The question here is which of 8 crystals that contain aluminium has a formation energy of -0.398 eV/atom, within 0.060 eV/atom. We calculate the formation energy one candidate at a time, with PBEsol in VASP.

Here is the mean nearest-neighbour distance for each candidate, as found in earlier calculations.

| candidate | structure | mean nearest-neighbour distance (Å) |
|---|---|---|
| AlIn3S4 | I-42m | 2.5211 |
| Mg3Al2O6 | R3m | 1.9203 |
| AlIn7Sb3As2P3 | Pm | 2.5635 |
| Ti3Al2Co2 | C2/m | 2.5031 |
| Al8SbAs4PN2 | Fmm2 | 2.2731 |
| YAl2N3 | Immm | 2.0673 |
| AlRuBi2O6 | R-3 | 2.0202 |
| Al4Ga4Sb7As | R3m | 2.5976 |

Earlier results for crystals that contain aluminium show that those with a larger mean nearest-neighbour distance mostly have a higher formation energy. This guides which candidate to try next. Our first calculation is for Mg3Al2O6, with a result of -2.837 eV/atom. Too low, so we pick a candidate with a larger mean nearest-neighbour distance. AlIn7Sb3As2P3 has 2.5635 Å and gives -0.139 eV/atom. Drawing a straight line through the two latest results, we expect the target near a mean nearest-neighbour distance of 2.5018 Å. The closest remaining candidate is Ti3Al2Co2 (2.5031 Å), which gives -0.366 eV/atom. That matches -0.398 eV/atom within the tolerance, so this crystal is the one, found after three runs.